The question is at which biaxial strain in the (0001) plane the density of BaAlGe (P-6m2) reaches 4.48 g/cm³, within 0.01 g/cm³. I approached it with PBE calculations in VASP. No settings other than 0, +0.75, +1.5 and +2.25 % can be used for the runs.

At 0 %, the calculation gives 4.57 g/cm³. Because stretching a crystal usually lowers its density, and the current value is too high, the appropriate next step is +1.5 %. The run there gives 4.48 g/cm³. This lies within the tolerance, so the search ends here.